Matching a set band gap within crystals of space group C222

The target is a band gap of 4.677 eV, with a tolerance of 0.200 eV, among 13 crystals of space group C222. Each candidate is calculated in turn with r2SCAN in VASP. The geometries come from an earlier relaxation with PBE. The following table lists the known mean atomic mass of each candidate.

```json
[
  {"candidate": "Ga3InGe2S8", "mean atomic mass (u)": 51.84},
  {"candidate": "Ge2SnO6", "mean atomic mass (u)": 40.00},
  {"candidate": "Ge2CO6", "mean atomic mass (u)": 28.14},
  {"candidate": "Cr2MoPb6", "mean atomic mass (u)": 160.35},
  {"candidate": "ZrHf2TiO8", "mean atomic mass (u)": 52.01},
  {"candidate": "Ti2CO6", "mean atomic mass (u)": 22.64},
  {"candidate": "AuPtSn8", "mean atomic mass (u)": 134.17},
  {"candidate": "Si2CO6", "mean atomic mass (u)": 18.24},
  {"candidate": "WGe2O6", "mean atomic mass (u)": 47.23},
  {"candidate": "Sn2CO6", "mean atomic mass (u)": 38.38},
  {"candidate": "GeC2O6", "mean atomic mass (u)": 21.41},
  {"candidate": "Si2Ge3Pb", "mean atomic mass (u)": 80.21},
  {"candidate": "Fe2SeS", "mean atomic mass (u)": 55.68}
]
```

For crystals of space group C222, earlier results suggest that the band gap is mostly smaller where the mean atomic mass is higher. Candidates are chosen with this in mind.

Starting with Si2Ge3Pb, the calculation gives 0.000 eV.

The result falls short of the target. Moving to a lower mean atomic mass, the next candidate is Si2CO6 (18.24 u), which gives 6.508 eV.

The last two results, joined by a straight line, point to a mean atomic mass near 35.68 u. Next is Sn2CO6, whose mean atomic mass of 38.38 u is the closest remaining. The result is 2.057 eV.

Drawing a straight line through the last two points, the target lies near a mean atomic mass of 26.52 u. The closest candidate left is Ge2CO6, at 28.14 u, with a result of 3.788 eV.

By a linear estimate from the last two results, the target corresponds to a mean atomic mass of about 22.88 u. Among those left, Ti2CO6 is nearest with 22.64 u. It gives 3.486 eV.

Contrary to the rule of thumb, Ti2CO6 took the value further from the target. Clearly mean atomic mass does not decide everything, and the search continues. With the result too low, GeC2O6 follows, having a lower mean atomic mass of 21.41 u. It gives 4.612 eV.

For GeC2O6, the result of 4.612 eV meets the target. In total, six runs were needed.